The candidates are 10 films that contain cadmium. The goal is an ionisation energy of 6.33 eV, within 0.04 eV. Each candidate is calculated separately with PBE in the unnamed code. For each candidate, the mean nearest-neighbour distance is already known from earlier calculations. The table shows these values.

| candidate | crystal structure | film | mean nearest-neighbour distance (Å) |
|---|---|---|---|
| Zn2CdO3(100) | Cmc2_1 | 10.2 Å | 1.98 |
| Zn2Cd2Hg2Te3Se3(010) | – | 9 Å, Se at the surface | 2.63 |
| Zn3Cd2Te2S3(11-20) | R3m | 8.4 Å | 2.46 |
| CdHgSeS(11-20) | P3m1 | 8.6 Å | 2.56 |
| ZnCdHgTe3(010) | Imm2 | 4.6 Å | 2.70 |
| MgCd3HgTe5(100) | Imm2 | 7.0 Å | 2.81 |
| Zn2Cd3S5(010) | Cm | 6.0 Å | 2.39 |
| CdHgS2(11-20) | P3m1 | 8.4 Å | 2.51 |
| ZnCdSb4(110) | F222 | 4.6 Å | 2.78 |
| Zn3CdS4(11-20) | P3m1 | 5.9 Å | 2.32 |

Among films that contain cadmium, a larger mean nearest-neighbour distance mostly goes with a lower ionisation energy. The search uses this to choose the next candidate.

The first candidate is Zn2Cd2Hg2Te3Se3(010). Its ionisation energy comes out as 5.36 eV.

The result lies below the target. The search moves to a smaller mean nearest-neighbour distance. The next candidate is Zn3CdS4(11-20), with 2.32 Å. It yields 6.15 eV.

This result is too low. The next candidate therefore has a smaller mean nearest-neighbour distance. It is Zn2CdO3(100), with a mean nearest-neighbour distance of 1.98 Å. Its result is 6.30 eV.

Its result matches the target of 6.33 eV within the tolerance. This crystal is the one sought.